# Pressure as a means to set the lattice parameter a of MgHgPb3Te5 (R3m)

rSCAN calculations with VASP 6.6.1 locate the pressure giving MgHgPb3Te5 (R3m) a lattice parameter a of 4.3317 Å (tolerance 0.0080 Å). Calculations are available only at 0, 2, 4 and 6 GPa.

The run at 0 GPa returns 4.4846 Å. The value is too high. Since pressure usually shortens the lattice parameters, the next setting is 2 GPa, which gives 4.4236 Å. The last step did not go far enough. The next run, at 6 GPa, gives 4.3262 Å. This satisfies the tolerance, and the search is complete after three runs.